We want the share of W replaced by Au at which W (bcc) has a lattice parameter a of 3.19 Å, give or take 0.01 Å. The runs below use TPSS in VASP. The choice is limited to 0, 25, 50, 75 and 100 %, so any answer has to be one of those.

The first run, at 75 %, gives 3.24 Å. Too high, but a single run doesn't show the trend. A second run at 25 % gives 3.20 Å. The result is within the tolerance around the target, which ends the search after two runs.